This workflow searches 10 crystals that contain gallium for a bulk modulus of 165 GPa, accepting results within 2 GPa. Each candidate is calculated in turn with PET-OMAD-S in UPET.

The volume per atom of each candidate is known from earlier calculations and is listed below.

```
candidate           volume per atom (Å³)
GaCuBTe4 (I-4)                      25.1
AlGa2In3P6 (Cm)                     22.7
Ga2InAsP2 (I-4m2)                   22.7
Sc2GaAg (P4/mmm)                    18.8
Al2GaIn3As3P3 (Cm)                  24.1
AgGaS2 (I-42d)                      21.0
Ga3SbPN (P3m1)                      19.4
Ga2InBi2Sb (P3m1)                   32.6
Ca6GaAu (C2/m)                      31.7
Sc7GaN8 (P-6m2)                     12.9
```

The search draws on a trend seen in earlier results for crystals that contain gallium, where a larger volume per atom mostly comes with a lower bulk modulus.

First, Ga2InAsP2 is calculated, giving 68 GPa. The last result is short of the target, so the search moves to Sc7GaN8, which has a smaller volume per atom (12.9 Å³). It returns 165 GPa. With this result inside the tolerance, the crystal sought has been found.